Which of 10 crystals that contain arsenic has a minimum direct gap of 1.294 eV, within 0.040 eV? The minimum direct gap is calculated with PBE in FLEUR MaX-R8.1, one candidate at a time. The crystal structures were relaxed beforehand with PBEsol. Each candidate's mean atomic mass is known beforehand and given below.

```
candidate,mean atomic mass (u)
LiMgAs (Pnma),35.4
MgZn2AsP (P3m1),52.2
SrMg2As2 (P-3m1),57.2
Al4SbAs3 (Amm2),56.8
GaAl3As4 (P-43m),56.3
CoAgAsCl (R3m),69.3
Al2GaAsP2 (P3m1),43.4
Mg3AsH3 (Pm-3m),21.6
Al2Ga2AsP3 (Pm),45.2
AlTlAsP (Pmm2),84.3
```

The choice is guided by earlier results for crystals that contain arsenic: a higher mean atomic mass mostly means a smaller minimum direct gap.

1. For AlTlAsP, tried first, the minimum direct gap comes out at 0.158 eV.
2. The result is too low. GaAl3As4, with the lower mean atomic mass of 56.3 u, follows and gives 1.307 eV.

This crystal is therefore the answer, found after two runs.